**On the pressure required for a given volume per atom of Y2AgO4 (I4/mmm)**

This problem asks for the pressure that brings the volume per atom of Y2AgO4 (I4/mmm) to 12.4 Å³, within 0.1 Å³. Each run is a PBEsol calculation in VASP 6.6.1. The settings for which runs can be made are limited to 0, 4, 8 and 16 GPa. Values between or beyond these cannot be calculated.

At 0 GPa, the first calculation yields 13.0 Å³. The result so far is too high, and since pressure lowers the volume per atom, the setting 4 GPa is the appropriate next step. It gives 12.7 Å³. A straight line through the last two runs reaches the target at about 8.0 GPa. The nearest available setting is 8 GPa, which gives 12.4 Å³. This is within the tolerance, and the search ends here.